**Search for the strain along [001] under uniaxial stress that gives Al2Au (antifluorite) the wanted transverse strain**

The aim is to find the strain along [001] under uniaxial stress at which Al2Au (antifluorite) has a transverse strain of -0.267 % (within 0.060 %), using PBE calculations carried out with GPAW. Only the settings -1.5, -0.75, +0.75 and +1.5 % were accessible in the calculations.

A value of -0.581 % is obtained in the first run, at +1.5 %. Given that a crystal that is stretched in one direction usually shrinks across it, and that the value so far is too low, the next setting is +0.75 %. It gives -0.288 %. This lies within the tolerance, so the search ends here.